Using PET-MAD-S 1.6+D3(BJ) in UPET, we calculate the surface energy of 11 films with (110) faces one by one until one reaches 0.36 J/m² within 0.08 J/m². Earlier calculations give the following mean nearest-neighbour distance for the candidates:

| candidate | crystal structure | film | mean nearest-neighbour distance (Å) |
|---|---|---|---|
| GaP(110) | zinc blende | 11.5 Å | 2.3288 |
| TaP(110) | I4_1md | 5.9 Å | 2.4510 |
| KCl(110) | rock salt | 11.3 Å | 3.0674 |
| ZrGeTe4(110) | Cmc2_1 | 3.9 Å | 2.6942 |
| YScInN3(110) | I4mm | 7.1 Å | 2.2482 |
| AlCuS2(110) | I-42d | 7.5 Å | 2.2117 |
| ZnTe(110) | zinc blende | 19.7 Å | 2.6094 |
| Ba2S3(110) | I4_1md | 4.3 Å | 2.6188 |
| CuI(110) | zinc blende | 10.6 Å | 2.5506 |
| NbP(110) | I4_1md | 4.7 Å | 2.4901 |
| BaO2(110) | I4/mmm | 13.3 Å | 1.8742 |

For films with (110) faces, earlier results link a larger mean nearest-neighbour distance mostly to a lower surface energy. The next candidate is chosen accordingly.

GaP(110) comes first and gives 1.05 J/m². Since the value is too high, we pick ZnTe(110), whose mean nearest-neighbour distance is larger at 2.6094 Å. The result is 0.48 J/m². The last two results, joined by a straight line, point to a mean nearest-neighbour distance near 2.6685 Å. Among those left, ZrGeTe4(110) at 2.6942 Å is closest, and it gives 0.51 J/m². ZrGeTe4(110) breaks the rule of thumb, moving the result away from the target. So mean nearest-neighbour distance is not all that counts, and the search goes on. Since the value is too high, we pick KCl(110), whose mean nearest-neighbour distance is larger at 3.0674 Å. The result is 0.39 J/m². This crystal fits the target within tolerance, so the search stops here.